At what biaxial strain in the (0001) plane does Al2O3 (R-3c) reach a minimum direct gap of 9.04 eV, to within 0.04 eV? Calculations with G0W0@PBE in VASP answer this. For the structures, we used geometries relaxed with PBEsol. Any answer must be taken from the settings that can actually be run, which are -0.75, 0, +0.75 and +1.5 %.

Starting at 0 %, the result is 8.84 eV. This is below the target. With only one point, the direction is not yet clear, so we try +1.5 % next, which gives 8.30 eV. On a straight line through the two most recent points, the target would be met at about −0.56 %. The closest available setting, −0.75 %, gives 9.06 eV. That is within the tolerance, and the search is complete.